# A search of crystals of space group R3m that contain sulfur for a chosen mean nearest-neighbour distance

Calculations with PET-OMat-S in UPET are used, one candidate at a time, to find which of 10 crystals of space group R3m that contain sulfur reaches a mean nearest-neighbour distance of 2.9645 Å, allowing 0.0200 Å. For each candidate, the table gives the mean atomic mass, which is known in advance.

| candidate | mean atomic mass (u) |
|---|---|
| Zn5TeSeS3 | 63 |
| EuCdTeS | 106 |
| Hg5Se2S3 | 126 |
| Sn4Se3S5 | 73 |
| KLuTeS | 93 |
| Mg4Cd3Se3S4 | 57 |
| CoPdSO | 53 |
| Mg4Hg4Se3S5 | 81 |
| Mg3ZnSe3S | 51 |
| SrSnS3 | 61 |

Earlier results for crystals of space group R3m that contain sulfur show that those with a higher mean atomic mass mostly have a larger mean nearest-neighbour distance, and this guides the choice of candidates.

1. The search opens with Mg4Cd3Se3S4, for which the result is 2.5238 Å.
2. As the result is too low, the search moves to a higher mean atomic mass and takes KLuTeS (93 u), which comes out at 2.9508 Å.

The value is close enough to the target of 2.9645 Å, so the search ends with this crystal.